## Finding the strain along [0001] under uniaxial stress that gives Al5GaN6 (P3m1) a target density

The target here is a density of 3.790 g/cm³ for Al5GaN6 (P3m1), accepted within 0.004 g/cm³. Runs at different values of the strain along [0001] under uniaxial stress are calculated with PET-OMAD-S in UPET until one meets it. Calculations are possible at -1.2, 0, +1.2 and +2.4 %. Settings in between these values are not covered.

The starting point is +1.2 %, and the result there is 3.733 g/cm³. The next setting follows from the fact that stretching a crystal usually lowers its density. Since the value so far is too low, the run is made at 0 %, and the result is 3.761 g/cm³. A straight line through the last two runs reaches the target at about -1.2 %. The nearest available setting is -1.2 %, which gives 3.788 g/cm³. With this result inside the tolerance, the workflow stops, having used three runs in total.